Target: a band gap of 3.310 eV for Rb4SiO4 (P-1), with a tolerance of 0.005 eV. We vary the strain along [100] under uniaxial stress and calculate each case with r2SCAN in GPAW. Any run has to use one of -3, -2, -1 and 0 %. Settings in between are not available.

The first calculation is at -3 %, and it gives 3.342 eV. The first run used an end of the available range and gave a value above the target. Only settings on one side remain, so -1 % is run next. It gives 3.259 eV. A linear estimate through the last two runs points to about -2.2 %. We run the nearest setting, -2 %, and obtain 3.311 eV. The result matches 3.310 eV within the tolerance, which ends the search after three runs.